**Searching arsenic-doped crystals for a given change in volume per atom**

Among 10 arsenic-doped crystals, one is wanted with a change in volume per atom of -1.5 %, give or take 0.2 %. The change in volume per atom comes from PBE calculations in the unnamed code, run for one candidate at a time.

Earlier calculations already give the distance to the site's neighbours for every candidate, as listed here.

| candidate | crystal structure | defect | mean distance to neighbours (Å) |
|---|---|---|---|
| CdHg2Te2Se | P3m1 | As-doped, cell of 24 atoms | 2.6302 |
| Zr3Hf2N5 | R-3m | As-doped, cell of 30 atoms | 2.5493 |
| TiSiC2 | R3m | As-doped, cell of 48 atoms | 2.4169 |
| NiPdSi2 | P2_1/m | As-doped, cell of 32 atoms | 2.4791 |
| AlGaBi2 | Cm | As-doped, cell of 24 atoms | 2.5651 |
| VSi2 | P6_422 | As-doped, cell of 27 atoms | 2.6152 |
| SiGe | P1 | As-doped, cell of 48 atoms | 2.4718 |
| TiSi2 | Fddd | As-doped, +2.4% biaxial strain in the (001) plane, cell of 36 atoms | 2.7516 |
| Sr3LaSi8 | R32 | As-doped, cell of 24 atoms | 2.5728 |
| HfTiNi2Sn2 | Pmn2_1 | As-doped, cell of 24 atoms | 2.8037 |

Among arsenic-doped crystals, a larger distance to the site's neighbours has mostly gone with a smaller change in volume per atom in earlier results. That is a useful guide for picking the next candidate.

A first calculation for As-doped TiSiC2 yields a change in volume per atom of 2.5 %.

Since the result is above the target, a crystal with a larger distance to the site's neighbours comes next. As-doped CdHg2Te2Se, at 2.6302 Å, gives -0.7 %.

To bring the value down, a crystal with a larger distance to the site's neighbours is needed. As-doped TiSi2, with a distance to the site's neighbours of 2.7516 Å, gives 0.1 %.

With As-doped TiSi2, the result went the wrong way. The distance to the site's neighbours alone does not decide the outcome, and the search carries on. To bring the value down, a crystal with a larger distance to the site's neighbours is needed. As-doped HfTiNi2Sn2, with a distance to the site's neighbours of 2.8037 Å, gives -1.6 %.

That matches -1.5 % within the tolerance, so this crystal is the one sought, found after four runs.